# Tuning the minimum direct gap of Ge2As2Te4S (R3m) by biaxial strain in the (0001) plane

The goal is a minimum direct gap of 0.381 eV for Ge2As2Te4S (R3m), within 0.008 eV. We vary the biaxial strain in the (0001) plane and calculate with LDA in FLEUR. We used structures relaxed with rev-vdW-DF2. Calculations are available only at -1, 0, +1 and +2 %.

At 0 %, the result is 0.475 eV. This is too high. One run does not show which way to go. A second run at +1 % gives 0.429 eV. A linear estimate from the last two runs gives about +2.0 %. We run at +2 %, the closest setting, and obtain 0.380 eV. This is within the tolerance of the target, so the search stops.